# Which of the crystals that contain bromine has the wanted band gap?

Which of 12 crystals that contain bromine has a band gap of 1.23 eV, within 0.20 eV? We calculate the band gap with PBEsol in Quantum ESPRESSO 7.5, one candidate at a time. The formation energy of each candidate is known from earlier calculations and is listed below.

```json
[
  {"candidate": "CrCoBr4", "structure": "Cmmm", "formation energy (eV/atom)": -0.56},
  {"candidate": "Rb4BrCl3", "structure": "Pm-3m", "formation energy (eV/atom)": -1.96},
  {"candidate": "Na4I3Br", "structure": "Pm-3m", "formation energy (eV/atom)": -1.47},
  {"candidate": "SrCa2AsBr3", "structure": "P4/mmm", "formation energy (eV/atom)": -1.90},
  {"candidate": "KTiPBr", "structure": "R3m", "formation energy (eV/atom)": -0.94},
  {"candidate": "Li5Br4F", "structure": "I4/mmm", "formation energy (eV/atom)": -1.78},
  {"candidate": "Cs3NaIBrCl2", "structure": "P4/mmm", "formation energy (eV/atom)": -1.76},
  {"candidate": "CsRbZrI3Br3", "structure": "C2", "formation energy (eV/atom)": -1.63},
  {"candidate": "Cs3RbIBrCl2", "structure": "P4/mmm", "formation energy (eV/atom)": -1.87},
  {"candidate": "Li4BrN", "structure": "R-3m", "formation energy (eV/atom)": -0.86},
  {"candidate": "SnPbBr2O", "structure": "Immm", "formation energy (eV/atom)": -1.09},
  {"candidate": "LaYBr3Cl3", "structure": "P3", "formation energy (eV/atom)": -2.27}
]
```

We can narrow the search with a trend seen in earlier results for crystals that contain bromine: those with a higher formation energy mostly have a smaller band gap.

The first candidate is Cs3RbIBrCl2, with a band gap of 4.14 eV.

Since the result is above the target, we look for a higher formation energy. KTiPBr, at -0.94 eV/atom, gives 0.00 eV.

Drawing a straight line through the previous two points, the target should be near a formation energy of -1.22 eV/atom. The nearest remaining candidate is SnPbBr2O, at -1.09 eV/atom, which gives 1.29 eV.

This crystal is the one we were looking for, so the search ends after three runs.